The task is to pick, from 12 crystals of space group Imm2 that contain arsenic, a crystal whose shear modulus is 34.9 GPa, within 3.0 GPa. The shear modulus is computed with PET-OMat-S in UPET, one candidate after another. Earlier calculations give the mean nearest-neighbour distance for every candidate, listed below.

```
candidate      mean nearest-neighbour distance (Å)
Ga7As2P3N2                                    2.26
GaB2Sb2As                                     2.23
TiWAs2                                        2.57
AlGa2SbAs2                                    2.54
AlIn2SbAs2                                    2.64
Al3Sb2As                                      2.56
AlIn4B3Sb4As4                                 2.37
LaYRh2As2                                     2.66
In3As2P                                       2.62
B5As2N3                                       1.66
In5As3P2                                      2.61
Ga2BSb2As                                     2.36
```

To choose the next candidate, it helps that for crystals of space group Imm2 that contain arsenic a larger mean nearest-neighbour distance has mostly gone with a lower shear modulus in earlier results.

1. First up is B5As2N3, and its shear modulus is 163.8 GPa.
2. Since the result is too high, I moved to a crystal with a larger mean nearest-neighbour distance, namely AlGa2SbAs2 (2.54 Å), which gives 33.5 GPa.

This crystal matches the target within tolerance, which ends the search.